## Selecting from crystals that contain nitrogen a crystal with a wanted density

Find, among 11 crystals that contain nitrogen, one with a density of 3.1 g/cm³ within 0.3 g/cm³. Each candidate is calculated in turn with PBE in the unnamed code.

For each candidate, the mean atomic mass is given:

| candidate | structure | mean atomic mass (u) |
|---|---|---|
| WSiS2N | P4/mmm | 58 |
| ZrAl3B3N | P6/mmm | 27 |
| ScHf4N | P4/mmm | 129 |
| Si3N2 | P4mm | 22 |
| MgSi2N2 | P6/mmm | 22 |
| GaPtC2N2 | C2/m | 53 |
| LaN | zinc blende | 76 |
| Rb2ZnPdC6N6 | Fm-3m | 31 |
| TaZnAl2N4 | P4/mmm | 45 |
| Mg2Ge2N | P-3m1 | 42 |
| Ta2AlN3 | P-6 | 72 |

Guide: in earlier results for crystals that contain nitrogen, the density is mostly higher where the mean atomic mass is higher.

First, WSiS2N. Its density comes out as 6.7 g/cm³.

The result is above the target, so we move to a lower mean atomic mass and take Si3N2, at 22 u. Result: 3.1 g/cm³.

This crystal meets the tolerance and ends the search.